The lattice parameter c of Si3GeO8 (C2/m) depends on the share of Si replaced by Hf. The setting at which it reaches 4.4227 Å, within 0.0200 Å, is located here by calculations with PBEsol in VASP. Calculations can be performed only at the following settings: 0, 33.3, 66.7 and 100 %.

Starting at 66.7 %, one obtains 4.5921 Å. The value exceeds the target. One run alone does not indicate the direction of change, so a further run follows at 0 %, giving 4.2554 Å.

A linear estimate from the last two results places the target near 33 %. The run is therefore made at 33.3 %, the closest setting available, and yields 4.4196 Å. The deviation from the target is within the tolerance, and the search ends here.

A complete list of the runs, arranged in the order in which they were made, is given below.

| share replaced (%) | c (Å) |
|---|---|
| 66.7 | 4.5921 |
| 0 | 4.2554 |
| 33.3 | 4.4196 |